Sequential r2SCAN+rVV10 calculations in VASP are used to identify, among 13 crystals of two elements, a crystal with a refractive index at 589 nm of 2.7 within 0.1.

For each candidate, the minimum direct gap is available from earlier calculations and is given in the table below.

```
candidate          minimum direct gap (eV)
Te2C (Cmce)                            0.9
GeH4 (P2_12_12_1)                      6.3
AuCl3 (P2_1/c)                         1.5
CO2 (Cmce)                             7.8
WSe2 (P6_3/mmc)                        1.6
Mg2C3 (Pnnm)                           3.0
PbO (Pbcm)                             2.7
CdS (rock salt)                        2.4
PbS (Cmcm)                             1.5
ZrS2 (CdI2 type)                       1.8
Se2C (Cmce)                            2.3
HfS2 (P6_3/mmc)                        1.2
SnS2 (P6_3mc)                          1.8
```

For crystals of two elements, a lower refractive index at 589 nm is mostly found together with a larger minimum direct gap, according to earlier results. Candidates are chosen accordingly.

The first calculation, for CO2, yields 1.6.

The value falls short of the target. GeH4, whose minimum direct gap is smaller at 6.3 eV, is calculated next. It gives 1.7.

The result is too low. Next is a crystal with a smaller minimum direct gap: Mg2C3, with 3.0 eV. It gives 2.7.

With this result, the crystal matching the target of 2.7 is found.